The search concerns BaTiO3 (Amm2): which biaxial strain in the (001) plane gives a density of 6.32 g/cm³, within 0.01 g/cm³? It is carried out with PBEsol in VASP. The available settings are limited to -2.4, -1.6, -0.8 and 0 %.

First, 0 % is tried, giving 6.11 g/cm³. So far the result is too low. It is known that stretching a crystal usually lowers its density. The next setting was therefore −0.8 %, which gave 6.18 g/cm³.

The last two runs, joined by a straight line, point to about −2.40 %. At −2.4 %, the nearest available, 6.32 g/cm³ is obtained. This result lies within the tolerance, so no further runs are needed. Total: three runs.